Looking through crystals that contain palladium for the right degree of spin polarisation near the Fermi level

Among 12 crystals that contain palladium, I'm looking for one whose degree of spin polarisation near the Fermi level comes to 88.2 %, within 2.0 %. Method: r2SCAN in VASP 6.6.1, one candidate per run.

The candidates, with their mean atomic mass, which is known already:

```json
[
  {"candidate": "FeCoPd2 (Heusler)", "mean atomic mass (u)": 81.90},
  {"candidate": "CoPd (NiAs type)", "mean atomic mass (u)": 82.68},
  {"candidate": "NiPd3 (C2/c)", "mean atomic mass (u)": 94.49},
  {"candidate": "MnFePd6 (P4/mmm)", "mean atomic mass (u)": 93.66},
  {"candidate": "Fe4Co3Pd (Cmmm)", "mean atomic mass (u)": 63.32},
  {"candidate": "CoPdPtRu (Pmmm)", "mean atomic mass (u)": 115.38},
  {"candidate": "NiPd3 (Cu3Au type)", "mean atomic mass (u)": 94.49},
  {"candidate": "PdRuGe (P4/nmm)", "mean atomic mass (u)": 93.37},
  {"candidate": "CoPd3 (C2/c)", "mean atomic mass (u)": 94.55},
  {"candidate": "CoNi4Pd2Pt (P4mm)", "mean atomic mass (u)": 87.70},
  {"candidate": "Ni4PdPt2 (R3m)", "mean atomic mass (u)": 104.48},
  {"candidate": "Al2Ni5Pd (I4/mmm)", "mean atomic mass (u)": 56.73}
]
```

For crystals that contain palladium, previous results show the degree of spin polarisation near the Fermi level is mostly lower where the mean atomic mass is higher. We use this to pick the next candidate.

Starting with NiPd3 (Cu3Au type), the calculated degree of spin polarisation near the Fermi level is 67.5 %.

The result is below the target, so the next candidate should have a lower mean atomic mass. FeCoPd2 has 81.90 u and comes out at 89.4 %.

So this crystal is the one, and no further candidates need checking.